### Finding the strain along [1-100] under uniaxial stress that gives VB2 (P6/mmm) a chosen uniaxial stress

This section looks for the strain along [1-100] under uniaxial stress at which VB2 (P6/mmm) has a uniaxial stress of 9.94 GPa. A deviation of 1.00 GPa is allowed. The calculations use PET-OMat-S in UPET. Results can be computed for -1.6, -0.8, +0.8 and +1.6 %, but not for any other setting.

I started at +0.8 %. This gives 4.85 GPa. So far the result is too low. Since more stretching needs more tensile stress, the next setting should be +1.6 %. The run with +1.6 % gives 9.48 GPa. The result matches 9.94 GPa within the tolerance. So the search stops after two runs.